# Search of crystals of space group Pc for a set value of mean nearest-neighbour distance

The aim is to find which of 12 crystals of space group Pc has a mean nearest-neighbour distance of 2.5561 Å, to within 0.0100 Å. The mean nearest-neighbour distance is calculated with HSE06 in VASP, one candidate at a time.

The search is guided by the mean atomic mass, known for all candidates and given below.

```
candidate,mean atomic mass (u)
AlGaAg2Te4,103
HfTiSe4,90
InAgTeSe,107
CdCu2SnSe2S2,73
Ga2Cu2Te3S,85
SnSeS,77
AlGaCu2Te4,92
Na2AlGaTe4,82
MgAs3P,56
ZnSiSbAs,73
Li2AlGaTe4,78
SnPbTeSe,133
```

Previous work on crystals of space group Pc shows that a higher mean atomic mass usually goes with a larger mean nearest-neighbour distance. Within crystals of space group Pc, this serves as a guide when choosing which candidate to calculate. First, SnPbTeSe is calculated, giving a mean nearest-neighbour distance of 2.9156 Å. Too high, so the search moves to a lower mean atomic mass. HfTiSe4, at 90 u, yields 2.5542 Å. Being within the tolerance, this crystal satisfies the search, and no further candidates are examined.